## Which of the sheets that contain hafnium has the band gap we want

Among 9 sheets that contain hafnium, is there one whose band gap comes to 0.484 eV, within 0.030 eV? The band gap of each candidate is worked out in turn, using optB88-vdW in CP2K 2026.2. Earlier calculations already give the mean nearest-neighbour distance of each candidate, as the table below shows.

| candidate | form | mean nearest-neighbour distance (Å) |
|---|---|---|
| HfSnTe4 | single layer | 2.92 |
| HfPtSe2S2 | 2 layers | 2.50 |
| ZrHfSe2S2 | 2 layers | 2.60 |
| ZrHfSnSe6 | single layer | 2.67 |
| HfSnSe4 | single layer | 2.71 |
| HfGeO3 | single layer | 2.04 |
| HfSiTe | single layer | 2.78 |
| Hf2TiS6 | single layer | 2.49 |
| ZrHfSnSeS5 | single layer | 2.55 |

For sheets that contain hafnium, past results indicate that the mean nearest-neighbour distance and the band gap tend to move in opposite directions. A larger mean nearest-neighbour distance therefore points to a smaller band gap, which informs the next choice.

The first candidate is HfSnTe4, with a band gap of 0.000 eV. The result falls short, pointing to a crystal with a smaller mean nearest-neighbour distance. We take HfSiTe, at 2.78 Å, and obtain 0.000 eV. The last result is too low. Going to a smaller mean nearest-neighbour distance means ZrHfSnSe6, with 2.67 Å, and its result is 0.409 eV. Joining the last two results with a straight line gives a mean nearest-neighbour distance of about 2.65 Å for the target, and among the remaining crystals ZrHfSe2S2 (2.60 Å) lies nearest. Its result is 0.712 eV. So the search stops short. Taken together with the rule that has guided it, the results so far place the wanted mean nearest-neighbour distance between 2.60 Å and 2.67 Å, and not one of the candidates left to try lies there. Of everything calculated, ZrHfSnSe6 came nearest, with 0.409 eV.